At which biaxial strain in the (0001) plane does the minimum direct gap of Na2BiSbO6 (R3) come to 1.81 eV, within a tolerance of 0.01 eV? To answer this, a series of PBE+D3(BJ) calculations was run in CP2K 2026.2. Before these calculations were carried out, the crystal structures had been relaxed with a different method, r2SCAN. Calculations are available only at -1, -0.5, 0, +0.5 and +1 %, so the answer can be given only in terms of these settings.

Starting at +0.5 %, the first run returns 1.75 eV. This is too low, and a single run does not show in which direction the setting should move, so a second run is made at -0.5 %, giving 1.87 eV. The last two runs, joined by a straight line, suggest that the target lies at about 0.00 %. The next run therefore uses 0 %, the nearest setting available, and gives 1.81 eV. Since this agrees with the target of 1.81 eV within the tolerance, no further runs are needed.